# ZrRuSi (Pnma): uniaxial stress as controlled by strain along [001] under uniaxial stress

Target: a uniaxial stress of -2.6 GPa ± 0.3 GPa for ZrRuSi (Pnma). The setting varied is strain along [001] under uniaxial stress, and each run is a PBEsol calculation in the unnamed plane-wave code. The available settings are limited to -2.4, -1.2, +1.2 and +2.4 %.

At +1.2 %, the starting point, the result is 1.4 GPa. The current value is too high, and more stretching needs more tensile stress. The search therefore continued with -1.2 %, which produced -1.3 GPa. A straight line through the last two runs reaches the target at about -2.4 %. The nearest available setting is -2.4 %, which gives -2.5 GPa. This meets the target within the tolerance, and the search finished after three runs.